We calculate the volume per atom of AgPtPb (Imma) with LDA in VASP at several values of the share of Pb replaced by Mg until it equals 18.619 Å³ within 0.100 Å³. Only the settings 0, 25, 50, 75 and 100 % are available for runs.

A first run at 100 % yields 17.297 Å³.

Since the first run, at an end setting, already gave a value that is too low, only one side is left. Next: 75 %, giving 17.701 Å³.

A straight line through the last two runs reaches the target near 18 %. The nearest available setting, 25 %, gives 18.632 Å³.

This lies within the tolerance. Done after three runs.